**Search over pressure for a target change in volume per atom of RbBr (rock salt)**

For RbBr (rock salt), the pressure is sought at which the change in volume per atom equals −11.546 % to within 0.600 %. The runs were made in Quantum ESPRESSO 7.5 with PBE+SOC. For this question, results can be obtained at 1, 2, 3 and 4 GPa only.

A first run was made at 4 GPa, giving −18.298 %. The first run used an extreme setting and gave too low a value. The search can therefore proceed in one direction only, and 3 GPa is selected next. The result is −15.280 %. A linear estimate from the last two runs places the target near 1.8 GPa. The closest available setting is 2 GPa, where −11.582 % was obtained. This agrees with the target of −11.546 % within the tolerance. The search is therefore completed, after three runs.

A summary of all runs is given below, arranged in the order of their execution.

| pressure (GPa) | change in volume (%) |
|---|---|
| 4 | −18.298 |
| 3 | −15.280 |
| 2 | −11.582 |